For Li2ZrO3 (C2/c), the biaxial strain in the (001) plane giving a volume per atom of 10.660 Å³ within 0.020 Å³ is sought through MACE-MPA-0 calculations in MACE 0.3.16. Within this study, simulations are restricted to -1, -0.5, 0, +0.5 and +1 %.

A first calculation at 0 % returns 10.480 Å³.

Physical reasoning sets the next step: stretching a crystal usually gives it more volume. As the value is too low, the search continues at +1 % and obtains 10.646 Å³. Agreement with the target of 10.660 Å³ is within the tolerance, which concludes the search after two runs.